This part of the data set looks for a crystal among 10 films that contain nitrogen whose minimum direct gap is 1.00 eV, to within 0.07 eV. Candidates are calculated one after the other with PBEsol in the unnamed plane-wave code.

The table below shows the mean nearest-neighbour distance of every candidate, as known from earlier calculations.

```
candidate         crystal structure                   film  mean nearest-neighbour distance (Å)
Sc3AlN4(010)                   C2/m                  4.6 Å                                2.011
Ga4Sb2AsN(11-20)                  –  8 Å, N at the surface                                2.229
Al3GaP2N2(11-20)               P3m1                  5.2 Å                                2.032
AlGa2N3(100)                   Imm2                  6.3 Å                                1.853
YSc2InN4(100)                 I-4m2                  9.3 Å                                2.208
SiGeN2O(001)                   P2_1                  9.6 Å                                1.700
Zn2GaNO2(100)                Cmc2_1                  4.8 Å                                1.897
GaIn5N6(10-10)                 P31m                 10.4 Å                                2.044
Sc4AlInN6(010)                 C2/m                  9.4 Å                                2.064
Ga2AsN(11-20)                   R3m                  3.6 Å                                1.991
```

For films that contain nitrogen, earlier results show that the mean nearest-neighbour distance and the minimum direct gap mostly move in opposite directions, with a larger mean nearest-neighbour distance usually meaning a smaller minimum direct gap. This pattern guided which candidates were tried. The first candidate is Ga2AsN(11-20), which gives 2.21 eV. The result is too high. A crystal with a larger mean nearest-neighbour distance is chosen next, namely YSc2InN4(100), with 2.208 Å, and the calculation gives 0.99 eV. This crystal is the one that was looked for, and the search stopped here.